This section determines the share of Cs replaced by Rb for which CsPbBr3 (cubic perovskite) attains a density of 4.58 g/cm³, to within 0.02 g/cm³, using PBEsol calculations in VASP 6.6.1. The calculations are possible at the settings 0, 25, 50, 75 and 100 % and at no others.

As a starting point, a run at 100 % yields 4.39 g/cm³.

The search began at one of the two extreme settings, and the value obtained there was too low. This leaves only the settings on a single side as options, and 75 % was run next. It gave 4.48 g/cm³.

By a linear estimate from the two most recent runs, the target lies at about 47 %. The calculation at the nearest available setting, 50 %, gives 4.58 g/cm³.

This is close enough to the target to end the search, which took three runs in total.